Searching among crystals of three elements for a target mean nearest-neighbour distance

The question in this part is which of 9 crystals of three elements has a mean nearest-neighbour distance of 3.071 Å, within 0.030 Å, where the mean nearest-neighbour distance is calculated for one candidate at a time with MACE-MPA-0 in MACE 0.3.16.

Since the mean atomic mass is already available for every candidate, it is given in the following table.

```
candidate  structure  mean atomic mass (u)
Ti2Co3Ir3       R-3m                106.15
HfSnO4          Cmmm                 60.20
Ta3B2C          Amm2                 96.08
ZnPb2N2       I4/mmm                101.56
LiAgO            R3m                 43.60
CaMnBi2       P4/nmm                128.24
Ag2PdSn        F-43m                110.22
InAg3O2         R-3m                 78.40
AlCd2Cu           Pm                 78.84
```

Earlier results for crystals of three elements show that those with a higher mean atomic mass mostly also have a larger mean nearest-neighbour distance, and this trend was used to guide the choice of candidates.

1. Starting with Ag2PdSn, the mean nearest-neighbour distance comes out as 2.873 Å.
2. The result is too low, which points to a higher mean atomic mass. The next candidate is therefore CaMnBi2, with a mean atomic mass of 128.24 u, and it gives 3.081 Å.

That is within the tolerance, which identifies this crystal as the one being searched for.